At which biaxial strain in the (001) plane does the band gap of BaMoO4 (I4_1/a) come to 4.516 eV, to within 0.006 eV? This is answered here by r2SCAN calculations using VASP. Runs are limited to the following settings: -3, -1.5, 0, +1.5 and +3 %.

Starting at 0 %, the calculation yields 4.462 eV. This is too low. Since one run does not show which direction to take, a second run is made at −1.5 %, giving 4.505 eV. The direction is correct, but a larger step is needed. At −3 %, a value of 4.520 eV is found. With this result inside the tolerance, the search is complete after three runs.

The calculations referred to above are collected in the table that follows, listed in sequence.

| strain (%) | band gap (eV) |
|---|---|
| 0 | 4.462 |
| −1.5 | 4.505 |
| −3 | 4.520 |